Target: a lattice parameter c of 5.373 Å for Ga2B2AsN3 (Pmm2), within 0.002 Å. Setting: pressure. Method: rev-vdW-DF2 in VASP 6.6.1. For this, the options are 0, 2, 4, 6 and 8 GPa, with nothing outside that list.

At 0 GPa, the first result is 5.407 Å. The current value is too high. It is known that pressure usually shortens the lattice parameters, so 4 GPa is the sensible next setting. It gives 5.383 Å.

A linear estimate from the last two runs points to about 5.7 GPa. The closest setting we can use is 6 GPa, and it gives 5.372 Å. That falls within tolerance, which finishes the search in three runs.